### A crystal with a given Young's modulus among crystals that contain barium

Search over 9 crystals that contain barium for a Young's modulus of 49.3 GPa within 8.0 GPa. Method: MACE-MPA-0 in MACE, one candidate per run. Known mean nearest-neighbour distances of the candidates, from earlier calculations:

| candidate | mean nearest-neighbour distance (Å) |
|---|---|
| Ba2CaGe4PbO12 (I4/mmm) | 2.1030 |
| BaCaNb2O6 (P4/mmm) | 2.1989 |
| Ba3Zr2HfO9 (Cmmm) | 2.2846 |
| Ba2LaVCu2O8 (P4/mmm) | 2.1129 |
| CsBaBr3 (Pnma) | 3.3413 |
| BaSc2Si2O8 (P-3c1) | 1.7783 |
| BaSr2Sn3O9 (Cmmm) | 2.2228 |
| Ba3HfSnO7 (I4mm) | 2.2626 |
| BaSrHfTiO6 (Pmmm) | 2.1817 |

Guide: for crystals that contain barium, earlier results show a lower Young's modulus mostly where the mean nearest-neighbour distance is larger.

1. For Ba2CaGe4PbO12, tried first, the Young's modulus comes out at 236.2 GPa.
2. Too high, hence CsBaBr3, with mean nearest-neighbour distance 3.3413 Å, which is larger. It gives 14.0 GPa.
3. The result is too low. Ba3Zr2HfO9, with the smaller mean nearest-neighbour distance of 2.2846 Å, follows and gives 223.6 GPa.

No remaining candidate lies in the required mean nearest-neighbour distance window of 2.2846 Å to 3.3413 Å, which follows from the results and the rule that guided the search. The search therefore stops here, after three runs. Closest was CsBaBr3, at 14.0 GPa.